**Searching crystals of three elements for a target effective hole mass**

Which of 13 crystals of three elements has an effective hole mass of 0.71 mₑ, to within 0.04 mₑ? We calculate the effective hole mass one candidate at a time with TASK in GPAW 26.7.0. The crystal structures were relaxed beforehand with HSE06.

Earlier calculations give the minimum direct gap for every candidate, as listed here.

```
candidate         minimum direct gap (eV)
YInS2 (R3m)                          2.90
NbBiO4 (P2/c)                        2.94
Ba5TeSe4 (I4/m)                      3.36
Sr3PbO4 (Pm-3m)                      2.47
LiAsSe2 (R3m)                        1.74
Ca2HfO4 (I4/mmm)                     5.19
BaSr3O4 (Pm-3m)                      3.97
AlAuSe2 (I-42d)                      1.30
SnPb5Te6 (C2/m)                      1.28
Ba3Se2S (Immm)                       3.64
SrCaO2 (R-3m)                        5.25
ScCuS2 (R-3m)                        2.46
NaAsSe2 (R3m)                        1.93
```

The choice is guided by a trend seen in earlier results for crystals of three elements: a larger minimum direct gap mostly means a larger effective hole mass. First we calculate AlAuSe2 and obtain 0.48 mₑ. That falls short. A crystal with a larger minimum direct gap is next, namely NaAsSe2 at 1.93 eV, giving 0.70 mₑ. So this is the crystal that matches the target of 0.71 mₑ, and the search ends.